Using Quantum ESPRESSO with rev-vdW-DF2, we change the biaxial strain in the (001) plane for CdSn3O4 (C2/m) until its minimum direct gap lies within 0.01 eV of 1.09 eV. Only 0, +1.2, +2.4 and +3.6 % are available as settings for the runs.

At 0 %, the first result is 1.06 eV. Since the first run, at an extreme setting, came out too low, the search can only move in one direction. +1.2 % is next and yields 1.08 eV. The result is close enough to 1.09 eV, and the search ends here.